On the strain along [001] under uniaxial stress needed for a given maximum zone-centre phonon frequency without LO shift in SrCu2O2 (I4_1/amd)

At which strain along [001] under uniaxial stress does the maximum zone-centre phonon frequency without LO shift of SrCu2O2 (I4_1/amd) reach 619 cm⁻¹, within 2 cm⁻¹? Calculations with PBEsol in the unnamed code answer this. Runs could be performed at -2, -1, 0, +1 and +2 % and at no other settings.

The first run, at 0 %, gives 610 cm⁻¹. The value falls short of the target, and with only one run the direction is unknown. A second run at -1 % gives 618 cm⁻¹. That result is within the tolerance, and no further runs were needed.